The question is which of 13 crystals that contain lanthanum has a formation energy within 0.10 eV/atom of -3.03 eV/atom. Calculations with PBEsol in VASP 6.6.1 are made for one candidate after another.

The candidates and their known mean atomic masses are listed below.

```
candidate,structure,mean atomic mass (u)
LaCd,CsCl type,125.7
LaYSiGeO7,P1,40.0
LaFeO3,P3m1,48.6
LaZrC4,C2/m,46.4
LaAgSO,P3m1,73.7
LaInRh2Sb,I4mm,116.3
Ba2LaAg5Se6,C2/m,101.9
Na3CaLaSe4,P-43m,62.6
La2CuPdSi4,Amm2,70.0
NaLaTiTaO6,F-43m,48.7
KLaGeO4,P4/nmm,44.9
LaAl2,Cmmm,64.3
La4C4S3O,Cm,59.7
```

Among crystals that contain lanthanum, a higher mean atomic mass mostly goes with a higher formation energy, as earlier results show. The search uses this to choose the next candidate.

Beginning with KLaGeO4, the calculated formation energy is -2.42 eV/atom. Since the result lies above the target, a crystal with a lower mean atomic mass is taken next: LaYSiGeO7, at 40.0 u, which gives -2.99 eV/atom. The target is reached with LaYSiGeO7, which gives -2.99 eV/atom, after two runs.